## Which of the crystals of space group P-62m that contain selenium has the target density?

Which of 14 crystals of space group P-62m that contain selenium has a density of 7.1 g/cm³, within 0.2 g/cm³? We calculate the density one candidate at a time with PBE in VASP 6.6.1. We already have the mean atomic mass for all candidates, as listed below.

```
candidate,mean atomic mass (u)
InSe5,84.9
SnSe5,85.6
Si5Se,36.6
TiSe3,71.2
BeSe5,67.3
Mg7Se,31.1
Ga2Ge2Se3,74.5
BaCd3Se4,98.8
Sb5Se,114.6
Be4Se3,39.0
MoSe3,83.2
Lu3TlSe5,124.9
Sc2As3Se3,68.9
Cd4Se,105.7
```

In earlier results for crystals of space group P-62m that contain selenium, the ones whose mean atomic mass is higher mostly have a density that is higher, so the mean atomic mass is a useful guide here.

1. To start, we calculate BeSe5 and get 5.5 g/cm³.
2. Below the target. BaCd3Se4 has a higher mean atomic mass, 98.8 u, and gives 4.3 g/cm³.
3. The step to BaCd3Se4 went against expectations and away from the target. The mean atomic mass alone does not decide the outcome, and we continue from here. Since the value lies below the target, Lu3TlSe5 is chosen for its higher mean atomic mass of 124.9 u. It yields 7.1 g/cm³.

This crystal meets the requirement, which finishes the search after three runs.